Search among 12 crystals that contain titanium for one with a c-axis product of resistivity and mean free path of 15.9 ×10⁻¹⁶ Ω m², with a tolerance of 0.8 ×10⁻¹⁶ Ω m². The c-axis product of resistivity and mean free path of each candidate is calculated in turn, with PBE in VASP 6.6.1.

Fermi velocities for each candidate, from earlier calculations:

```
candidate         mean Fermi velocity (×10⁵ m/s)
TiGa (P4/mmm)                                4.1
TiNbAl2 (R-3m)                               2.9
TiTaCo2 (P4/mmm)                             2.7
TiCrC (P3m1)                                 1.8
TiCoNiCu (P4mm)                              2.5
Ti2AlCo (R3m)                                2.0
TiTaC2 (R-3m)                                6.6
ZrTiC (R3m)                                  3.1
TiVC (R3m)                                   2.7
Ti2AlCu (P3m1)                               2.6
TiAl3 (I4/mmm)                               4.5
TiAl2Rh (P4/mmm)                             3.6
```

Previous data on crystals that contain titanium link a higher Fermi velocity to a smaller c-axis product of resistivity and mean free path in most cases, and that steers which candidate comes next.

A first calculation on Ti2AlCo returns 19.2 ×10⁻¹⁶ Ω m². Too high. Next is TiCoNiCu, which has a higher Fermi velocity (2.5 ×10⁵ m/s), giving 29.3 ×10⁻¹⁶ Ω m². This goes the wrong way, with TiCoNiCu further from the target than the previous candidate. More than Fermi velocity matters here, and the search carries on. With the value too high, TiAl2Rh comes next for its higher Fermi velocity of 3.6 ×10⁵ m/s, and it gives 15.6 ×10⁻¹⁶ Ω m². This is the crystal we were looking for, so the search stops here.